The question is which of 11 crystals of space group P-3m1 reaches a mean nearest-neighbour distance of 2.13 Å, give or take 0.03 Å. Each candidate gets its own rev-vdW-DF2 calculation in CP2K. We start from the mean atomic mass of each candidate, which is already known:

```
candidate	mean atomic mass (u)
ZrW2N3	83.5
ZrSn2S6	57.9
Zr2SiN3	42.1
ZrSn3Se8	89.9
Ba2ZrTiS6	60.6
Ba2Bi2Se5	120.8
Ta2Nb4C3	85.5
NbTe	110.3
Sr2Bi2Se5	109.8
Ca2Bi2Se5	99.2
Cd2Bi2Se5	115.3
```

So to pick the next candidate, we lean on what earlier results show for crystals of space group P-3m1: those with a higher mean atomic mass mostly have a larger mean nearest-neighbour distance.

Starting with NbTe, the result is 2.82 Å. Too high. Next is Ba2ZrTiS6, whose mean atomic mass is lower at 60.6 u, and it gives 2.66 Å. The value being too high, the search turns to Zr2SiN3, which has a lower mean atomic mass (42.1 u). Its calculated value is 2.11 Å. This crystal fits, and the search ends after three runs.